### Biaxial strain in the plane normal to [001] and the pressure of SrCl2 (fluorite)

We seek the biaxial strain in the plane normal to [001] at which SrCl2 (fluorite) has a pressure of 1.21 GPa, within 0.10 GPa. The answer comes from PBEsol calculations in the unnamed code. The calculations can be done at -2, -1, -0.5, +0.5, +1.5, +2, +2.5 and +3 % only.

The search begins at +2 %, with a result of -1.03 GPa. The value so far is too low. It is known that stretching a crystal lowers the pressure in it. The next run therefore used +1.5 % and gave -0.78 GPa.

A straight line through the last two runs reaches the target at about -2.48 %. The nearest available setting is -2 %. It gives 1.17 GPa. This matches the target within the tolerance, so the search ends after three runs.